Here's the question. At what pressure does the density of states at the Fermi level of Ti2TeSe2S (P3m1) reach 0.56 states/eV per atom, within 0.01 states/eV per atom? We answer it with PBE+D3(BJ) calculations in GPAW 26.7.0. The choices are 0, 2, 4 and 8 GPa. Those are the only settings we can run.

Let's begin at 0 GPa. We get 0.51 states/eV per atom. The first run used the extreme setting. Its value came out too low. That leaves one direction. We try 2 GPa and get 0.56 states/eV per atom. This one is within the tolerance. So we are finished. It took two runs.